# Search among crystals of space group Pnma for a given volume per atom

Which of 16 crystals of space group Pnma has a volume per atom of 9.7 Å³, within 1.0 Å³? The volume per atom is calculated with r2SCAN in the unnamed plane-wave code, one candidate at a time. For each candidate, the mean atomic mass is already available:

```
candidate	mean atomic mass (u)
CoB	35
LaLuS3	82
LaLuSe3	110
Ni2GeO4F2	32
LaLuO3	72
BaF2	58
BaSn2	125
Ca2Si	36
FeP	43
CsSrBr3	92
CaPb2	151
PtGe	134
IrGe	132
BaBr2	99
LaSi	83
Li3PO4	14
```

Earlier results for crystals of space group Pnma show that those with a higher mean atomic mass mostly have a larger volume per atom. This guides the choice among the candidates.

The search starts with CaPb2, which gives 30.9 Å³. This is too high, so the next candidate has a lower mean atomic mass: BaF2, at 58 u. It gives 17.9 Å³. The value is too high. With a lower mean atomic mass of 32 u, Ni2GeO4F2 is next and gives 10.3 Å³. The result lies within the tolerance, so this crystal is the one sought. The search took three runs.